**Finding the strain along [001] under uniaxial stress that gives Al2NiRh (P4/mmm) a target volume per atom**

Using PBEsol in Quantum ESPRESSO 7.5, we looked for the strain along [001] under uniaxial stress at which the volume per atom of Al2NiRh (P4/mmm) equals 12.507 Å³ to within 0.004 Å³. Because runs can only be done at -1.2, 0, +1.2 and +2.4 %, the question has to be settled at one of these settings.

Starting from −1.2 %, the result is 12.451 Å³. Our current value is too low. Physics points the way here: stretching a crystal usually gives it more volume. Following that, we moved to 0 % and obtained 12.475 Å³.

Fitting a straight line through the two most recent results gives about +1.6 %, and the nearest setting, +1.2 %, yields 12.508 Å³. That is close enough to the target of 12.507 Å³, and no further runs are needed.